## PbS (rock salt): the strain along [111] under uniaxial stress required for a given band gap

Calculations with SCAN in GPAW were used to find the strain along [111] under uniaxial stress at which PbS (rock salt) has a band gap of 0.50 eV, within 0.01 eV. The settings at which runs are possible are limited to 0, +1.2, +2.4 and +3.6 %.

The search was started at 0 %, where 0.58 eV was obtained.

Since the first run already used an extreme setting and its value came out too high, the search could only continue in one direction. The next run was made at +1.2 %, which gave 0.50 eV.

The target of 0.50 eV is met within the tolerance, so no further runs were needed.